### Search over strain along [010] under uniaxial stress for a chosen density of HfTi2WO8 (Imm2)

I want the strain along [010] under uniaxial stress that brings the density of HfTi2WO8 (Imm2) to 7.36 g/cm³, within 0.01 g/cm³, and I find it through PBEsol calculations in Quantum ESPRESSO. Calculations can be run at -2.4, -1.6, -0.8 and 0 %, but not at values in between or beyond these.

I start at -2.4 %, which gives 7.40 g/cm³. The value so far is too high. Since stretching a crystal usually lowers its density, I moved to -1.6 %, which gave 7.36 g/cm³. This result is close enough to the target of 7.36 g/cm³, and I end the search after two runs.